Finding the biaxial strain in the (100) plane that gives K2GeSnCl6 (Pm) a chosen strain normal to the plane

At which biaxial strain in the (100) plane does the strain normal to the plane of K2GeSnCl6 (Pm) reach 0.5 %, to within 0.1 %? Calculations with r2SCAN in VASP are used to find out. Runs are possible at -1.5, -0.75, +0.75 and +1.5 % and at no other settings.

Starting at -1.5 %, we obtain 0.9 %.

The current value is too high. It is known that a crystal that is stretched in a plane usually gets thinner across it, so the appropriate next step is +0.75 %, for which the value is -0.4 %.

The last two points, joined by a straight line, reach the target at about -0.81 %. The closest available setting, -0.75 %, gives 0.5 %.

The result falls within the tolerance, so no further runs are needed. In all, three runs were made.